**Screening crystals that contain lutetium by band gap**

We look for a band gap of 3.255 eV, within 0.100 eV, among 12 crystals that contain lutetium. The candidates are calculated one after the other with PBE, run in the unnamed code. Earlier calculations give the formation energy of each candidate. The table below lists these values.

```
candidate   structure  formation energy (eV/atom)
LuTaP2Cl2        R-3m                     -0.5236
LaLuTa2S8          Cm                     -1.2696
LuZrPt4          C2/m                     -0.9372
LuTaO4             P1                     -3.1438
LuGaO3            R3c                     -2.6040
LuScO3           R-3c                     -3.2873
LuTaO4           P2/c                     -3.2124
NaLuAg8Sb4       C2/m                     -0.1649
RbLuSO            R3m                     -2.1386
Ba2LuSbO6       Fm-3m                     -2.6458
LuMnCoSi2       I-4m2                     -0.6688
SmLuIn2       Heusler                     -0.4269
```

Among crystals that contain lutetium, a higher formation energy has mostly gone with a smaller band gap in earlier results. This helps us decide which candidate to try. First in line is SmLuIn2. The calculated band gap is 0.000 eV. The result falls short of the target. So we look for a lower formation energy and take Ba2LuSbO6, with -2.6458 eV/atom. Its result is 3.268 eV. This is within the tolerance of the target, so this crystal is the one we were looking for.